## Choosing the biaxial strain in the (100) plane for a set density in Al4Ni3Pt (P4/mmm)

Wanted is the biaxial strain in the (100) plane at which the density of Al4Ni3Pt (P4/mmm) comes to 7.84 g/cm³, give or take 0.01 g/cm³. The answer comes from calculations with PET-OMat-S in UPET 0.3.1. Runs are possible only at -1, 0, +1 and +2 %.

The first run, at 0 %, gives 7.80 g/cm³.

So far the value is too low. It is known that stretching a crystal usually lowers its density. This points to -1 % as the next setting. The result is 7.84 g/cm³. The result is close enough to the target. No further runs are needed.